# Biaxial strain in the (100) plane and the strain normal to the plane of ZrTi3Se8 (P-4m2)

At which biaxial strain in the (100) plane does the strain normal to the plane of ZrTi3Se8 (P-4m2) reach 0.556 %, within 0.070 %? Calculations with GFN1-xTB in tblite answer this. The available settings are -2, -1, +1 and +2 %. No others can be used.

First, a run at +1 %. It gives -0.357 %. A value that is too low calls for a change of setting. Since a crystal that is stretched in a plane usually gets thinner across it, the change went toward -2 %. This gave 0.600 %. This is close enough to the target of 0.556 %. The search stops here.